Goal: find the strain along [001] under uniaxial stress at which Zn3Ni3Au2 (P-4m2) has a uniaxial stress of -1.5 GPa (±0.2 GPa). All runs used PBEsol in SIESTA. Runs are only available at -1.5, -0.75, +0.75 and +1.5 %.

The first run, at -0.75 %, gives -0.9 GPa. More stretching needs more tensile stress. With the current value too high, that points to -1.5 %, and the run there gives -1.4 GPa. That is within the tolerance, so the search stops here.